This section searches 11 crystals that contain nitrogen for one whose volume per atom is 13.3 Å³, within 0.2 Å³. Each candidate is calculated in turn with PBE+D3(BJ) in the unnamed plane-wave code.

The candidates are listed below together with their known mean atomic masses.

```
candidate          mean atomic mass (u)
Ta2N (CdI2 type)                 125.30
C3N (P2/m)                        12.51
MgPH6NO5 (Pmn2_1)                 11.09
W2N (P4/mmm)                     127.23
PN (rock salt)                    22.49
H2CNO (P2_1/c)                     8.81
TaN (wurtzite)                    97.48
Si3N4 (Fd-3m)                     20.04
Ta3N4 (P-3m1)                     85.55
BN (C2/m)                         12.41
HfN (rock salt)                   96.25
```

Among crystals that contain nitrogen, a higher mean atomic mass has mostly gone with a larger volume per atom in earlier results, and the search uses this as a guide.

Starting with H2CNO, the calculation gives 9.1 Å³.

This is below the target, and TaN is chosen next for its higher mean atomic mass of 97.48 u. It yields 12.9 Å³.

With the value too low, a candidate with a higher mean atomic mass follows. Ta2N, whose mean atomic mass is 125.30 u, gives 13.2 Å³.

This is the crystal sought, since its result meets the target of 13.3 Å³.